The question addressed is which of 9 crystals of space group Cmmm that contain selenium has a bulk modulus of 44.7 GPa, within 4.0 GPa. The bulk modulus is calculated one candidate at a time with PET-OMat-S in UPET 0.3.1. For each candidate, the mean nearest-neighbour distance has been determined in earlier calculations. These values are collected in the table below.

```
candidate,mean nearest-neighbour distance (Å)
Ge4SeS3,2.7296
SnPb3Se4,3.0725
Ge3SnSe4,2.8470
Mg3PbSe2S2,2.7133
MoSe2O9,1.8322
NbAlSe2O2,2.1395
Pb4TeSeS2,3.0769
Rb2Pt3Se2S2,2.7210
MoSeO4,2.0317
```

The selection is guided by a trend seen in earlier results for crystals of space group Cmmm that contain selenium: where the mean nearest-neighbour distance is larger, the bulk modulus is mostly lower.

A first calculation was made for Ge4SeS3, giving 60.1 GPa.

That is too high, so the next candidate should have a larger mean nearest-neighbour distance: Ge3SnSe4, with a mean nearest-neighbour distance of 2.8470 Å. It gives 54.4 GPa.

The linear estimate based on the last two results is a mean nearest-neighbour distance of about 3.0468 Å. Since SnPb3Se4, with 3.0725 Å, comes nearest among the remaining candidates, it was chosen, and 43.9 GPa was found.

Since this crystal meets the target, it is taken as the result of the search, which required three runs.